The task was to identify which of 13 crystals that contain tin has a shear modulus of 31.3 GPa within 3.0 GPa. The shear modulus was computed successively for individual candidates with MACE-MPA-0+D3(BJ) in MACE 0.3.16.

The following table gives the volume per atom of the candidates, taken from earlier calculations.

| candidate | volume per atom (Å³) |
|---|---|
| Li4Sn2SO5 (Cm) | 13.221 |
| CsRbSnBr6 (F-43m) | 34.735 |
| MgSn5O6 (Pm) | 17.956 |
| ZrGe2SnO6 (R3m) | 14.318 |
| SnTeO4 (Cmmm) | 13.555 |
| Cs2SnI6 (Fm-3m) | 44.279 |
| ZrHfSn2S8 (C2/m) | 22.890 |
| Ce2SnO6 (P-3m1) | 12.637 |
| Mg2SnSe3 (Immm) | 22.530 |
| SiGe4SnN8 (Pm) | 12.780 |
| BaSn2PbO6 (Pmm2) | 14.219 |
| SiGe2SnO8 (Cmm2) | 9.787 |
| Ti2Sn3S10 (C2/m) | 20.637 |

Among crystals that contain tin, a larger volume per atom has mostly been found together with a lower shear modulus in earlier results, and the selection of candidates was guided accordingly. For BaSn2PbO6, the first candidate, the calculation yields 78.4 GPa. The value lies above the target. The next candidate, ZrHfSn2S8, has a larger volume per atom of 22.890 Å³ and gives 25.3 GPa. A straight line through the two most recent results meets the target at a volume per atom near 21.910 Å³. The nearest remaining candidate, Mg2SnSe3 with 22.530 Å³, gives 30.0 GPa. With the tolerance met, this crystal is identified as the one sought.